So here's the problem: of 12 films with (11-20) faces, which one has an ionisation energy of 4.689 eV, to within 0.080 eV? We'll compute the ionisation energy one candidate at a time, with r2SCAN+rVV10 in the unnamed plane-wave code. Earlier calculations give us the band gap for each candidate. They are collected here:

```
candidate,crystal structure,film,band gap (eV)
InCuO2(11-20),P6_3/mmc,8.4 Å,0.5
Sc2Tl5Bi3Te10(11-20),–,"11 Å, Sc at the surface",0.7
SiC2(11-20),P3m1,8.8 Å,0.1
Zn2AsBr(11-20),R3m,8.1 Å,1.6
Cs2TiBr3Cl3(11-20),R3m,7.4 Å,2.2
ZnTe(11-20),P6_422,11.4 Å,0.7
Y2ZnNiO6(11-20),R-3,8.1 Å,0.7
SnPbSeS(11-20),R3m,10.7 Å,0.6
Al5As3P2(11-20),R3m,8.0 Å,1.6
Si3Ge(11-20),R3m,"15.5 Å, H-capped",1.0
HgZnTe2(11-20),R3m,6.8 Å,1.4
MgZn3O4(11-20),P3m1,6.6 Å,2.2
```

The choice is guided by earlier results for films with (11-20) faces, in which a larger band gap mostly came with a higher ionisation energy. The first candidate is HgZnTe2(11-20), which gives 5.266 eV. We're over the target, so the next candidate should have a smaller band gap. Si3Ge(11-20) has 1.0 eV, and it comes out at 4.657 eV. This is close enough to the target of 4.689 eV, so the search can stop with this crystal.